Our aim was to locate the biaxial strain in its plane at which ZrHfSe4 (single layer) has a band gap of 1.430 eV, allowing a deviation of 0.020 eV, and we did this through a series of HSE06@PBE calculations in GPAW 26.7.0. Structural relaxation had already been carried out with PBEsol before these values were calculated. The set of settings we were able to run comprises 0, +0.8, +1.6 and +2.4 % and nothing else.

The first run, at 0 %, gave 1.237 eV.

Since the first result was too low and had come from a setting at the edge of the range, every remaining candidate lay on a single side of it. The search moved to +0.8 %, and this run gave 1.356 eV.

Drawing a straight line through the two most recent results puts the target near +1.30 %. We therefore chose +1.6 %, which is as close as the settings allow, and found 1.470 eV.

The settings +0.8 % and +1.6 % are neighbours, and the target of 1.430 eV lies between their results, yet both miss it by more than the tolerance allows. The closest result came from +1.6 %, at 1.470 eV, and a linear interpolation suggests the target would be reached at about +1.32 %.